### The thickness of a film with (010) faces at which TaNbCN (Cm) reaches a given mean nearest-neighbour distance

This part of the data set asks at which thickness of a film with (010) faces the mean nearest-neighbour distance of TaNbCN (Cm) reaches 2.1382 Å, within 0.0020 Å. The answer comes from calculations with MACE-MPA-0 in MACE. The data set contains runs for 4.5, 6, 7.5 and 9 Å, and for no other settings.

At 7.5 Å, the first calculation gives 2.1349 Å.
The value is below the target, and a single run does not show the direction to take. A second run at 9 Å gives 2.1391 Å.
Since this falls within the tolerance, the search is complete.